To find the pressure that brings the lattice parameter a of In2CuAg (Pmm2) to 3.114 Å (within 0.008 Å), I ran a series of MACE-MPA-0 calculations in MACE 0.3.16. For this I'm restricted to runs at 0, 4, 8 and 16 GPa.

I started at 0 GPa and got 3.201 Å. The current value is too high. I went to 8 GPa because pressure usually shortens the lattice parameters, and that run returned 3.114 Å. Since this is within the tolerance, I ended the search here.